Goal: which of 8 crystals that contain fluorine has a band gap of 4.017 eV, within 0.100 eV? Band gap calculated one candidate at a time, with DSH in VASP. Note on geometry. Relaxed earlier with r2SCAN, a different method. Mean atomic mass for all candidates, known beforehand:

| candidate | mean atomic mass (u) |
|---|---|
| CaF2 (fluorite) | 26.02 |
| CaHgF4 (P4/mmm) | 52.78 |
| HgF2 (fluorite) | 79.53 |
| Na3TeF (Pm-3m) | 43.11 |
| K3TeF (Pm-3m) | 52.78 |
| CaHgF4 (P4/nmm) | 52.78 |
| Cs3TeF (Pm-3m) | 109.07 |
| Rb3TeF (Pm-3m) | 80.60 |

For crystals that contain fluorine, a higher mean atomic mass mostly goes with a smaller band gap. That is from earlier results. We use it to pick the next candidate.

First calculation, Cs3TeF: 3.836 eV. Too low a result points to a lower mean atomic mass, and Rb3TeF, at 80.60 u, is calculated next, yielding 3.985 eV. This is the one. We stop here.